For Bi2Te3 (R-3m), the strain along [11-20] under uniaxial stress is sought at which the transverse strain equals -1.076 %, within 0.100 %. Calculations with r2SCAN+rVV10, carried out in the unnamed plane-wave code, provide the answer. Calculations can be performed only at the following settings: -3, -1.5, +1.5 and +3 %.

Starting at +1.5 %, one obtains -0.518 %.

At this stage the result is too high. It is known that a crystal that is stretched in one direction usually shrinks across it, and the search therefore moves to +3 %, where the value is -1.047 %.

It agrees with the target of -1.076 % within the tolerance, which concludes the search.